This workflow looks for the strain along [1-100] under uniaxial stress that brings the transverse strain of InSe (R3m) to -0.256 %, with a tolerance of 0.060 %. The calculations use r2SCAN+D3(BJ) in VASP 6.6.1. Runs are available only at the following settings: -2, -1, +1 and +2 %.

At -1 %, the first calculation gives 0.274 %.
The next setting follows from the fact that a crystal that is stretched in one direction usually shrinks across it. Since the value so far is too high, the run is made at +1 %, and the result is -0.281 %.
That is close enough to the target of -0.256 %, and the search stops after two runs.
Interpolating the results gives about +0.91 % as the setting where exactly -0.256 % would be reached.